The search varies the biaxial strain in the (001) plane until the volume per atom of AlNi (CsCl type) matches 11.85 Å³ within 0.01 Å³, using PBEsol in the unnamed code. Runs are possible at 0, +0.75, +1.5 and +2.25 % only.

A first run at +0.75 % returns 11.77 Å³. The value so far is too low. Since stretching a crystal usually gives it more volume, the search moves to +2.25 %, which gives 11.94 Å³. A straight line through the two latest results meets the target near +1.46 %. The closest available setting is +1.5 %, which gives 11.85 Å³. With this result inside the tolerance, the search concludes after three runs.

The following table gives all runs in the order in which they were made.

| strain (%) | volume per atom (Å³) |
|---|---|
| 0.75 | 11.77 |
| 2.25 | 11.94 |
| 1.5 | 11.85 |